The aim was to find the biaxial strain in the (0001) plane for which the density of BAs (P6_3/mmc) equals 4.209 g/cm³ to within 0.020 g/cm³. To this end, LDA calculations were run with GPAW. No runs can be carried out except at -3, -1.5, 0, +1.5 and +3 %.

At 0 %, a value of 4.076 g/cm³ was obtained in the first run. A value that is too low has been obtained up to this point. Since stretching a crystal usually lowers its density, the setting -3 % is selected next, and the result is 4.329 g/cm³. A linear estimate from the two most recent runs gives about -1.6 %. Since -1.5 % is the nearest available setting, it was used. The result was 4.198 g/cm³. The target of 4.209 g/cm³ is thus met within the tolerance, and the search is ended after three runs.